A step-by-step screen of crystals that contain yttrium for a wanted mean nearest-neighbour distance

In this example we have 15 crystals that contain yttrium and want to find one whose mean nearest-neighbour distance is 2.01 Å, within 0.03 Å. The mean nearest-neighbour distance is calculated for one candidate at a time, using PBEsol in VASP 6.6.1.

For each candidate the mean atomic mass is known in advance, as the following table shows.

```
candidate    structure  mean atomic mass (u)
YAlP2             P3m1                  44.5
Y3AlInN5           R3m                  47.9
YGaIn2O6         P-6m2                  48.4
Y2Ti2S2O5       I4/mmm                  38.0
Na3CaYSe4        P-43m                  57.1
Y6AlInN8          C2/m                  49.2
YInH6O6            P-6                  21.8
Cs2NaYF6         Fm-3m                  49.2
YSc2AlO6           R-3                  30.2
Y3Sc2In3N8          Cm                  50.8
K2Y2SO3             Pm                  42.0
Y2AlIn3N6           Cm                  52.8
Y3Se2S            Immm                  76.1
YScF6            Fm-3m                  31.0
YAl3Ga3InN8         Pm                  37.9
```

A helpful pattern comes from earlier results for crystals that contain yttrium: when the mean atomic mass is higher, the mean nearest-neighbour distance is mostly larger too. We use this to decide where to look.

1. Our first choice is Y6AlInN8. Its mean nearest-neighbour distance turns out to be 2.32 Å.
2. This is too high, so we next try a crystal with a lower mean atomic mass: Y2Ti2S2O5, whose mean atomic mass is 38.0 u. It gives 2.14 Å.
3. From a linear estimate based on the last two results, the target lies at a mean atomic mass of about 29.9 u. Among those left, YSc2AlO6 is nearest (30.2 u) and gives 1.99 Å.

Since this result falls within the tolerance, we have found the crystal that matches 2.01 Å, after three runs.